This section looks for the pressure at which MgIn2O4 (spinel) has a minimum direct gap of 2.21 eV. A deviation of 0.02 eV is allowed. The calculations use PBEsol in VASP 6.6.1. Runs are possible only at the following settings: 0, 5, 10 and 15 GPa.

The search begins at 0 GPa. Here the result is 1.90 eV. The first result, taken at the outermost setting, was under the target. The search can only move one way from there, so 5 GPa followed, giving 2.06 eV. I drew a straight line through the last two results. It meets the target at about 9.7 GPa. The nearest setting is 10 GPa, which gives 2.21 eV. At 10 GPa, the value is 2.21 eV. This counts as a match for 2.21 eV. In total, three runs were made.